Goal: an effective hole mass of 0.57 mₑ, within 0.01 mₑ. Candidates: 12 crystals that contain beryllium. Method: PBEsol in VASP, one candidate per run.

We already know the band gap of every candidate from earlier calculations. Here they are.

| candidate | band gap (eV) |
|---|---|
| ZnBeS2 (Pmc2_1) | 3.127 |
| Zn2BeHgTe4 (C2) | 0.932 |
| Zn4Be2Te2Se3S (Cm) | 0.981 |
| BeAl2SiAs4 (I-42m) | 1.046 |
| BeSe (wurtzite) | 3.082 |
| Be4SO3 (Imma) | 3.849 |
| Mg3Be3Cd2S8 (Cmm2) | 2.790 |
| MgBeCdS3 (P3m1) | 2.075 |
| BeTe (wurtzite) | 2.099 |
| La2BeAs2Te (P-6m2) | 1.111 |
| Mg2Be4P3N (Cm) | 0.553 |
| ZnBeTe2 (Pmc2_1) | 1.572 |

Earlier results for crystals that contain beryllium show that a larger band gap mostly goes with a larger effective hole mass. This guides the choice.

We start with Mg2Be4P3N. The result is 0.40 mₑ. Since the result is too low, we choose a crystal with a larger band gap. This is ZnBeTe2, at 1.572 eV. Its result is 0.32 mₑ. ZnBeTe2 breaks the rule of thumb. Its result moved away from the target. Clearly band gap is not the only factor. We go on. Since the result is too low, we choose a crystal with a larger band gap. This is BeSe, at 3.082 eV. Its result is 0.44 mₑ. Below the target. Next candidate: Be4SO3, with a larger band gap of 3.849 eV. Result: 0.80 mₑ. A straight line through the last two results reaches the target at a band gap near 3.359 eV. The closest candidate still left is ZnBeS2 (3.127 eV), which gives 0.57 mₑ. So the search ends with this crystal, close enough to 0.57 mₑ.